## Searching crystals that contain beryllium for a target effective hole mass

The question is which of 11 crystals that contain beryllium comes within 0.06 mₑ of an effective hole mass of 0.47 mₑ. Calculations with PBE in SIESTA check one candidate at a time.

The minimum direct gap of each candidate is known from earlier calculations and appears below.

| candidate | structure | minimum direct gap (eV) |
|---|---|---|
| Be3CdSe2S2 | P3m1 | 2.24 |
| Mg2Be2TeSe3 | R3m | 1.19 |
| ZnBeS2 | P3m1 | 3.30 |
| BeCd2O3 | Imm2 | 0.51 |
| ZnBe3Hg2Te6 | P3m1 | 0.70 |
| Be3HgS4 | Cm | 2.02 |
| K2Be2AsP | P-6m2 | 1.10 |
| MgBeO2 | P3m1 | 3.81 |
| MgBe3O4 | P3m1 | 4.56 |
| K2Be2BiAs | P-6m2 | 0.45 |
| Sc3BePS4 | P-43m | 1.32 |

The choice follows a trend seen in earlier results for crystals that contain beryllium. Those with a larger minimum direct gap mostly have a larger effective hole mass.

1. The search begins with Sc3BePS4, whose effective hole mass is 1.09 mₑ.
2. The value is too high. Next comes K2Be2BiAs, with a smaller minimum direct gap of 0.45 eV, and it gives 0.23 mₑ.
3. The linear estimate from the last two results is a minimum direct gap of about 0.69 eV. The nearest remaining candidate is ZnBe3Hg2Te6, at 0.70 eV, which gives 0.25 mₑ.
4. Since the value is too low, we choose K2Be2AsP, whose minimum direct gap is larger at 1.10 eV. Its result is 0.38 mₑ.
5. By a straight line through the last two results, the target lies near a minimum direct gap of 1.38 eV. Closest among those left is Mg2Be2TeSe3 with 1.19 eV, and it gives 0.44 mₑ.

This is the crystal sought. The search takes five runs in all.